Question: which strain along [100] under uniaxial stress brings the minimum direct gap of ZrO2 (P2_1/c) to 4.919 eV, within 0.003 eV? We use TASK calculations in VASP 6.6.1 to find out. Structure relaxation was a separate step. It used another method, r2SCAN. Only the settings -2.4, -1.2, 0, +1.2 and +2.4 % can be used for the runs.

At +1.2 %, the first run gives 4.924 eV. The result is above the target. To find the direction, we run at −1.2 %. This gives 4.951 eV.

We went the wrong way. A run on the other side, at +2.4 %, gives 4.911 eV. Settings +1.2 % and +2.4 % sit next to each other. The target 4.919 eV falls between their results. Neither is close enough. The nearer one is +1.2 %, with 4.924 eV. Drawing a line between them, we reach the target at about +1.7 %.